Which of 10 crystals of three elements has a density of 5.58 g/cm³, within 0.10 g/cm³? The density is calculated with PBEsol+D3(BJ)-ATM in the unnamed plane-wave code, one candidate at a time. The following table gives the known mean atomic mass for every candidate.

```
candidate  structure  mean atomic mass (u)
GeSiC2         P-6m2                    31
BaTiO3          Amm2                    47
CaMg2Sb2       P-3m1                    66
LiHO          P4/nmm                     8
MgSiAs2        I-42d                    51
Zr4Se3S5          Cm                    64
CaMg2Bi2       P-3m1                   101
Ga3AsP2         P3m1                    58
In3AsP2         P3m1                    80
NaMgAs        P4/nmm                    41
```

Among crystals of three elements, a higher mean atomic mass mostly goes with a higher density, as earlier results show. The search uses this to pick candidates.

First comes LiHO, whose density is 1.62 g/cm³. The value falls short of the target. A crystal with a higher mean atomic mass is next, In3AsP2 with 80 u, and it gives 5.20 g/cm³. Too low, so we move to a higher mean atomic mass. For CaMg2Bi2, with 101 u, the result is 5.97 g/cm³. Outcome of the search: no crystal found. The guiding rule, applied to the data collected, narrows the mean atomic mass of the wanted crystal to the range from 80 u to 101 u. No candidate left untried has a mean atomic mass inside it. Closest so far: In3AsP2, at 5.20 g/cm³.